The mean nearest-neighbour distance of ZnGeP2 (I-42d) should come to 2.3715 Å, within 0.0100 Å. The question is which share of P replaced by Sb achieves this, and PBEsol calculations in the unnamed code settle it. Runs were possible at a fixed set of values, namely 0, 25, 50, 75 and 100 %.

We start at 0 %. The result is 2.3361 Å. The first run sat at one end of the range of settings, and its result came out too low. That leaves settings on one side only. The next run, at 50 %, gives 2.4360 Å. Following a straight line through the last two points leads to about 18 %. The nearest setting on offer is 25 %, and it yields 2.3742 Å. This result is close enough to the target of 2.3715 Å. The search is over after three runs.